Calculations with PBE in VASP are used to establish the pressure that gives Li6BrF5 (P2/m) a lattice parameter b of 3.0257 Å, to within 0.0030 Å. No settings other than 0, 2, 4 and 6 GPa are available for runs.

The initial run is carried out at 0 GPa and gives 3.0468 Å. The current value being too high, the next setting is taken on the side indicated by the fact that pressure usually shortens the lattice parameters. At 4 GPa, 3.0057 Å is found. From a straight line through the two latest points, the target is expected at about 2.1 GPa. A run at 2 GPa, the nearest possible setting, gives 3.0243 Å. Agreement with the target within the tolerance is reached, and the search is closed, three runs having been made.